**Searching point defects in crystals that contain yttrium for a wanted defect formation energy**

Here we ask which of 9 point defects in crystals that contain yttrium comes within 0.400 eV of a defect formation energy of 10.018 eV. Calculations with LDA in the unnamed code are run for one candidate after another.

From earlier calculations, we already know the outward shift of the neighbours of each candidate. The table below lists these values.

\begin{tabular}{lrrr}
\hline
candidate & crystal structure & defect & mean outward shift of neighbours (Å) \\
\hline
YIn3N4 & Pm-3m & Y vacancy, cell of 31 atoms & 0.060 \\
La3YO6 & Cm & La vacancy (site 2 of 3), cell of 29 atoms & 0.286 \\
YInCdO4 & R3m & In vacancy, cell of 27 atoms & 0.344 \\
YBiTeO2 & I4mm & Bi vacancy, cell of 24 atoms & 0.206 \\
Y2Ru2O7 & Fd-3m & O vacancy (next to 4 Y), cell of 43 atoms & 0.063 \\
Y2ScAlN4 & R-3m & Al-on-Sc antisite, cell of 32 atoms & -0.043 \\
Y2O3 & R-3c & O vacancy, cell of 29 atoms & 0.057 \\
YAl3O6 & R3 & Al vacancy (site 1 of 3), cell of 39 atoms & 0.162 \\
YIr2Si2 & I4/mmm & Y vacancy, cell of 24 atoms & -0.002 \\
\hline
\end{tabular}

Among point defects in crystals that contain yttrium, a larger outward shift of the neighbours usually goes with a higher defect formation energy, according to earlier results. This helps us decide which candidate to try next.

The first candidate is the Al-on-Sc antisite in Y2ScAlN4, and its defect formation energy comes out at 2.565 eV. The result is below the target. We therefore move to a larger outward shift of the neighbours and try the Al vacancy in YAl3O6 (0.162 Å), which gives 12.325 eV. The value lies above the target, so we turn to the Y vacancy in YIn3N4, whose outward shift of the neighbours of 0.060 Å is smaller. It comes out at 9.889 eV. With that, this crystal meets the target of 10.018 eV, and no further candidates need checking.